Determination of the strain along [001] under uniaxial stress that yields a prescribed mean nearest-neighbour distance in B2AsN (P-4m2)

A sequence of runs with HSE06 in VASP 6.6.1 is carried out to identify the strain along [001] under uniaxial stress at which the mean nearest-neighbour distance of B2AsN (P-4m2) equals 1.770 Å within 0.001 Å. The settings considered here are restricted to -1.6, -0.8, 0, +0.8 and +1.6 %.

At 0 %, a value of 1.772 Å is obtained. It is known that stretching a crystal usually moves its atoms apart. With the current value too high, the calculation was therefore repeated at -1.6 %, which yielded 1.768 Å. From a straight line through the two most recent results, the target is expected at about -0.80 %. The run is made at -0.8 %, the nearest available setting, and gives 1.770 Å. The result is therefore sufficiently close to the target of 1.770 Å, and no further runs were needed.